The question: at which pressure does the density of SrS (rock salt) reach 3.93 g/cm³, within 0.02 g/cm³? We answer it with PBE calculations in GPAW. Only 0, 2, 4, 6 and 8 GPa can be used as settings.

The search begins at 2 GPa, where the value is 3.70 g/cm³.

We try 4 GPa next, because the value is too low and pressure raises the density. The run gives 3.82 g/cm³.

A straight line through the last two runs reaches the target at about 5.8 GPa. The nearest available setting is 6 GPa. It gives 3.94 g/cm³.

The tolerance is met, and no further run is needed.